Calculations with r2SCAN in the unnamed plane-wave code are used to find at which thickness of a film with (100) faces the mean nearest-neighbour distance of Zn2GeSnAs4 (I-4) comes to 2.4316 Å, within 0.0010 Å. Calculations can be done at 5.7, 8.6, 11.5 and 14.4 Å only.

First run: 11.5 Å, giving 2.4466 Å. Too high. A second run at 14.4 Å is needed to see the trend. It gives 2.4525 Å. That moved away from the target. We switch to 8.6 Å and get 2.4459 Å. That moved toward the target but fell short. At 5.7 Å, further on, the result is 2.4319 Å. The result meets the target of 2.4316 Å within the tolerance. The search ends after four runs.